The aim is to find the shear strain between [0001] and [1-100] that brings the band gap of SiC (P6_3mc) to 2.85 eV with a tolerance of 0.01 eV. Calculations are carried out at the MGGAC level in VASP 6.6.1. Prior to these calculations, all structures were relaxed using HSE06. Runs are available exclusively at 0, +1.5, +3 and +4.5 %, and no intermediate settings were examined.

A first run is performed at 0 % and gives 3.01 eV. With the extreme setting yielding an excessive value in the first run, the remaining candidates all lie on a single side. The subsequent calculation at +3 % returns 2.85 eV. The target is reproduced within the tolerance, and the search terminates at this point.